### Finding the share of Co replaced by Ir that gives GaCo (CsCl type) a set volume per atom

The volume per atom of GaCo (CsCl type) depends on the share of Co replaced by Ir. We look for the setting that gives 12.294 Å³, within 0.100 Å³. Each run uses MACE-MPA-0 in MACE 0.3.16. We can run the calculation only at 0, 25, 50, 75 and 100 %.

Run one uses 0 % and yields 11.966 Å³. With the first run placed at the extreme end of the range and its result too low, the search could only move in one direction. 50 % was therefore tried next, giving 13.314 Å³. The results at 0 % and 50 % bracket the target. The next run, at 25 %, lies between them and yields 12.695 Å³. No setting meets the target of 12.294 Å³. The settings 0 % and 25 % are neighbours, and the target lies between their results. Neither result falls within the tolerance. The closest is 0 %, with 11.966 Å³. A straight line between the two results reaches 12.294 Å³ at about 11 %.

Here are all the runs in order.

| share replaced (%) | volume per atom (Å³) |
|---|---|
| 0 | 11.966 |
| 50 | 13.314 |
| 25 | 12.695 |